# Solving for thickness of a film with (100) faces at a prescribed surface energy of IrRu3 (Imm2)

Question: at which thickness of a film with (100) faces does the surface energy of IrRu3 (Imm2) reach 3.873 J/m², within 0.010 J/m²? Answered by calculations with PBEsol in VASP 6.6.1. The admissible settings are 4.1, 5.4, 6.8 and 8.1 Å, and no others.

First run, at 4.1 Å: 3.616 J/m². Since the first run already sat at an end of the range and came out too low, every remaining candidate lies on one side of it. Next: 6.8 Å. Result: 3.810 J/m². Right direction, too short. Next run at 8.1 Å: 3.879 J/m². This is close enough to the target, and the search ends here after three runs.